The basal-plane Drude plasma energy of IrO2 (rutile) is to be brought to 4.19 eV, within 0.01 eV. The required biaxial strain in the (001) plane is found by runs with PBEsol, done in VASP. No settings other than -2.4, -1.2, 0, +1.2 and +2.4 % can be used for the runs.

The starting point is -1.2 %. There, 4.24 eV is found.
This result is too high. To find the direction, a second run is needed. At -2.4 %, it gives 4.27 eV.
By a linear estimate, about +0.8 % is needed. This is rounded to +1.2 %. There, 4.15 eV is obtained.
A straight line through the last two runs reaches the target at about 0.0 %. The nearest available setting is 0 %. It gives 4.19 eV.
The result is close enough to 4.19 eV, and the search is complete.